15 crystals that contain antimony. Looking for a Debye temperature of 363 K (within 8 K). One calculation per candidate, PET-OMat-S+D3(BJ) in UPET 0.3.1.

Mean atomic mass is already known for every candidate. Listed below.

| candidate | structure | mean atomic mass (u) |
|---|---|---|
| Sb2TeSe2 | C2/m | 105.81 |
| Mg3Sb2 | P-3m1 | 63.29 |
| CsZnSb | P-6m2 | 106.68 |
| AlGa4Sb5 | R3m | 91.47 |
| TaNbSb2 | Cc | 129.34 |
| Y3Al3Sb2N8 | Pm | 43.95 |
| Al4SbAsP2 | Pm | 45.82 |
| RbMgSb | P4/nmm | 77.18 |
| Ga3SbAsP | Cm | 72.80 |
| Ga12BiSb2As3P6 | P1 | 70.82 |
| Al2GaSbP2 | P3m1 | 51.23 |
| Al3SbAsP | Cm | 51.43 |
| GaInSb2 | P3m1 | 107.02 |
| Ga3SbAsP | Imm2 | 72.80 |
| VRuSb | half-Heusler | 91.26 |

Among crystals that contain antimony, earlier results link a higher mean atomic mass to a lower Debye temperature in most cases. The choice follows this. Started with VRuSb. Got 290 K. Under target, so lower mean atomic mass next. Candidate Mg3Sb2, mean atomic mass 63.29 u. Result: 245 K. Result for Mg3Sb2 went the wrong way. Mean atomic mass alone does not decide it. Continuing. Under target, so lower mean atomic mass next. Candidate Y3Al3Sb2N8, mean atomic mass 43.95 u. Result: 393 K. Linear estimate for mean atomic mass: 47.87 u. Al4SbAsP2 is closest among those left, with 45.82 u. Value 382 K. Too high. Next comes Al3SbAsP, whose mean atomic mass is higher at 51.43 u. Its result is 368 K. This crystal is the one we wanted. Search done after five runs.